### Finding the biaxial strain in the (0001) plane that gives Zr3NbC4 (R-3m) a desired mean nearest-neighbour distance

The question addressed here is at which biaxial strain in the (0001) plane the mean nearest-neighbour distance of Zr3NbC4 (R-3m) reaches 2.289 Å, within 0.002 Å, and it is answered by r2SCAN calculations in VASP 6.6.1. Calculations are available only at -2, -1, 0, +1 and +2 %, so the answer can be given only in terms of these settings.

At 0 %, the initial run produces 2.312 Å. The value obtained so far is too high, and since stretching a crystal usually moves its atoms apart, the next run was placed at -2 %, which gave 2.288 Å. At -2 %, the calculation gives 2.288 Å, which is close enough to 2.289 Å, and the search therefore stops after two runs. Between the runs already made, the value of exactly 2.289 Å would be reached at roughly -1.92 %, according to an interpolation.